Finding the pressure that gives AuSbSeS (R3m) the wanted mean nearest-neighbour distance

Goal: find the pressure at which the mean nearest-neighbour distance of AuSbSeS (R3m) is 2.399 Å, give or take 0.001 Å. The calculations are done with PBEsol in VASP. The available settings are 0, 1, 2, 3 and 4 GPa, and no others can be run.

Our first run is at 0 GPa, with a result of 2.408 Å. We know that pressure usually brings the atoms closer together. With the current value too high, that points toward 1 GPa, which comes out at 2.399 Å. With that, the result is inside the tolerance and no further runs are needed.